The uniaxial stress of Cs6Cl4O (R-3c) is to be brought to -0.265 GPa, within 0.030 GPa, by a suitable choice of strain along [11-20] under uniaxial stress. The calculations use PET-OMAD-S in UPET 0.3.1. The choice is limited to -1.6, -0.8, +0.8 and +1.6 %, since these are the only settings at which runs can be made.

The result of the first run, at -0.8 %, is -0.132 GPa. Here the value is too high, and more stretching needs more tensile stress. This points to -1.6 % as the next setting, which yields -0.268 GPa. This result, -0.268 GPa at -1.6 %, lies within the tolerance, and the search ends after two runs.